It is to be determined at which pressure the volume per atom of NbO (Pm-3m) reaches 11.65 Å³, within 0.01 Å³. This is answered by calculations with LDA in GPAW. Calculations can be performed only at 0, 1.5, 3 and 6 GPa.

A first calculation at 1.5 GPa yields 11.82 Å³.

The value obtained so far is too high. Since pressure lowers the volume per atom, the next run is made with 6 GPa, which gives 11.65 Å³. This is within the tolerance around the target of 11.65 Å³, and the search is ended after two runs.